Which of 12 crystals that contain platinum has a density of states near the Fermi level of 0.27 states/eV per atom, within 0.02 states/eV per atom? The density of states near the Fermi level is calculated with r2SCAN in GPAW, one candidate at a time.

The following table gives the known mean atomic mass of each candidate.

| candidate | structure | mean atomic mass (u) |
|---|---|---|
| Cu8Pt | I4/mmm | 78.16 |
| PdPtSn8 | C222 | 125.12 |
| CoPt3 | Cu3Au type | 161.04 |
| CuPt | P4/mmm | 129.31 |
| Cu2AgPt | Pmm2 | 107.51 |
| PtIrSi2 | Pmn2_1 | 110.87 |
| Na4PtRuSb4 | C2/m | 87.52 |
| TiPt | Pmma | 121.47 |
| Pt2SeO | P4/mmm | 121.28 |
| CoPt3Si3Ge | Pm | 100.13 |
| CoPtSi | P6_3/mmc | 94.03 |
| TaPt3 | Pmmn | 191.55 |

Within crystals that contain platinum, earlier results show mean atomic mass and density of states near the Fermi level mostly rising together, a higher mean atomic mass with a higher density of states near the Fermi level. This guides the search.

The first candidate is TiPt, with a density of states near the Fermi level of 0.88 states/eV per atom. Too high. Next is a crystal with a lower mean atomic mass: Cu8Pt, at 78.16 u. It gives 0.28 states/eV per atom. This meets the target within the tolerance, so the search ends here with this crystal.